Among 14 crystals of four elements, a crystal with a formation energy of -2.36 eV/atom within 0.10 eV/atom is sought. The candidates are calculated one after another with PBEsol in the unnamed code.

For each candidate, the mean nearest-neighbour distance obtained in earlier calculations is given in the table below.

```
candidate,structure,mean nearest-neighbour distance (Å)
TiAl5AgMo,P4/mmm,2.7340
Cd4Hg2Se5S,P3m1,2.6117
AlGaInP3,Imm2,2.3977
Mg4ZnCdO6,Pm,2.1163
AlInAsP,Pmm2,2.4501
La2ZrPbO6,R-3,2.1908
LaYGe2O7,C2,1.8540
SiGeSn6O16,Immm,1.9403
GaNi4Sn2Sb,I4/mmm,2.4853
Ba2ZrSnO6,Fm-3m,2.2423
LuScAs2O8,I-4m2,1.7798
Sr2Mn2ZnSn3,I4mm,2.8352
Y2CdSiO6,R-3,1.9302
GaInCdTe4,I-4,2.6872
```

Among crystals of four elements, a larger mean nearest-neighbour distance has been found in earlier results to go mostly with a higher formation energy, and the selection was guided accordingly.

A value of -1.82 eV/atom is found for the first candidate, SiGeSn6O16. To lower the result, a crystal with a smaller mean nearest-neighbour distance is selected: LuScAs2O8 (1.7798 Å). Its calculation yields -2.36 eV/atom. The target of -2.36 eV/atom is reached within the tolerance, and the search was completed after two runs with this crystal.